Using Quantum ESPRESSO with revPBE+D3(BJ), we search for the biaxial strain in the (0001) plane at which the band gap of SnSeS (P3m1) equals 0.34 eV within 0.01 eV. Structural relaxation was done beforehand, with PBE+D3(BJ). Calculations are possible at -1.6, -0.8, 0, +0.8 and +1.6 %, but not at any setting in between.

A first run at 0 % yields 0.40 eV. This lies above the target, and one point alone does not tell us which way to move. At +0.8 % we obtain 0.45 eV. From a straight line through the two most recent points, the target lies near -0.96 %. At -0.8 %, the nearest available setting, the result is 0.34 eV. That is within the tolerance, so the search finishes after three runs.